This experiment determines, with PBEsol in GPAW 26.7.0, the biaxial strain in the (0001) plane at which ZnS (wurtzite) has a band gap within 0.007 eV of 2.100 eV. No setting other than 0, +0.75, +1.5 and +2.25 % can be used in the runs.

An initial run at 0 % returns 2.155 eV. The first run used an end setting of the range and its result was too high, so only settings on one side remain. The next is +0.75 %, which gives 2.142 eV. The change was in the right sense but too small. A run further along, at +1.5 %, yields 2.096 eV. This meets the target of 2.100 eV within the tolerance, and the search stops here.